At which biaxial strain in the (001) plane does MgCdCu4Si2Se8 (Pm) reach a band gap of 0.63 eV, within 0.01 eV? PBEsol calculations in VASP answer this. Only the settings -2, -1, 0, +1 and +2 % are available for runs.

The run at 0 % comes out at 0.59 eV. The value falls short of the target. A second run at -2 %, to find the direction, gives 0.67 eV. The last two runs, joined by a straight line, point to about -1.0 %. At -1 %, the closest available, the result is 0.63 eV. This is within the tolerance of the target, so the search ends.